# Search among crystals of space group Cmcm for a chosen density

The target is a density of 4.5 g/cm³, with a tolerance of 0.1 g/cm³. The candidates are 11 crystals of space group Cmcm. The density comes from rigid-ion Morse calculations in LAMMPS 22 Jul 2025, one crystal at a time.

The mean atomic mass is available for all candidates before the search. The list follows.

| candidate | mean atomic mass (u) |
|---|---|
| Li4SnO4 | 23.4 |
| BaSrZr2O6 | 50.3 |
| ZrAl2O5 | 28.1 |
| NiO | 37.3 |
| Li4GeO4 | 18.3 |
| SrSnO3 | 50.9 |
| Sr3Sn2O7 | 51.0 |
| Sc2SnO5 | 36.1 |
| Li4SiO4 | 13.3 |
| MgSn2O5 | 42.7 |
| BaSr2O3 | 60.1 |

Earlier results for crystals of space group Cmcm show that a higher mean atomic mass mostly goes with a higher density. This guides the choice of candidates.

Starting with BaSr2O3 gives 5.4 g/cm³. The result is above the target. The next candidate should have a lower mean atomic mass. BaSrZr2O6, at 50.3 u, gives 5.8 g/cm³. The result for BaSrZr2O6 moved away from the target, against the rule of thumb. The mean atomic mass is not all that counts. Since the value is too high, we move to a crystal with a lower mean atomic mass, namely Sc2SnO5 at 36.1 u. Its result is 4.5 g/cm³. The crystal meets the target. No further candidates are needed.